Of 13 crystals of space group Cc, I want the one whose mean nearest-neighbour distance is 1.7657 Å, within 0.0300 Å. Calculations with PET-OMAD-S in UPET 0.3.1 are done for one candidate at a time. Here is the mean atomic mass of each candidate, known beforehand.

| candidate | mean atomic mass (u) |
|---|---|
| GaInS3 | 56.14 |
| GaCuTeSe | 84.96 |
| Ga2S3 | 47.13 |
| AlGaInN3 | 42.26 |
| In2CdSnAs3P | 89.56 |
| GaCuSeS | 61.08 |
| Si3Ge3N8 | 29.59 |
| TiAl2WSn2 | 87.18 |
| Ga2Te3 | 104.45 |
| AlIn2As3 | 80.23 |
| ZnSnAsP | 72.50 |
| Zr2N2O | 45.29 |
| Ga2Se3 | 75.27 |

For crystals of space group Cc, those whose mean atomic mass is higher have mostly had a mean nearest-neighbour distance that is larger as well, according to earlier results. That guides which candidate comes next.

I start with GaInS3, which gives 2.2909 Å. Too high, so I pick Si3Ge3N8, whose mean atomic mass is lower at 29.59 u. Its result is 1.7618 Å. So this is the crystal that fits the target of 1.7657 Å. The search ends after two runs.